The aim is to find the biaxial strain in its plane at which ZrTe5 (single layer) has a mean nearest-neighbour distance of 2.9272 Å, to within 0.0007 Å. Calculations use PBE in CP2K. The choice of setting is limited to 0, +0.75, +1.5 and +2.25 %.

The search begins at +2.25 %, which gives 2.9366 Å. So far the value is too high. We know that stretching a crystal usually moves its atoms apart. The search therefore moves to +0.75 % and obtains 2.9289 Å. The direction was right, the step too short. We continue to 0 % and get 2.9252 Å. The search ends without a match. The target of 2.9272 Å sits between the results for 0 % and +0.75 %. These settings are adjacent, and neither result is close enough. The best is +0.75 %, giving 2.9289 Å. Interpolating linearly gives an estimate of about +0.41 %.